This part of the data set asks at which share of Ge replaced by Sn the lattice parameter c of GeO2 (rutile) reaches 2.970 Å, within 0.020 Å. The answer comes from calculations with PBEsol in the unnamed code. Within this data set, results can only be looked up at 0, 25, 50, 75 and 100 %.

The first setting tried is 75 %, and the result is 3.131 Å. Since the value is too high and the direction is not yet known, a second run is made at 100 %. The result is 3.212 Å. From a straight line through the last two points, the target lies at about 25 %. The run at 25 %, which is closest to that, gives 2.970 Å. This meets the target of 2.970 Å within the tolerance. The search took three runs in total.